The question here is simple: which share of Te replaced by S gives Ge3Sn2Te3Se2 (Cm) a density of 5.2 g/cm³, to within 0.1 g/cm³? We answer it step by step with PBEsol calculations in VASP. Each calculation has to use one of the settings listed here: 0, 33.3, 66.7 and 100 %.

The first run, at 33.3 %, gives 5.9 g/cm³. That is too high, and a single run cannot tell us which way to go, so we make a second run at 100 %. It gives 5.2 g/cm³. This is near enough to 5.2 g/cm³, so we stop after two runs.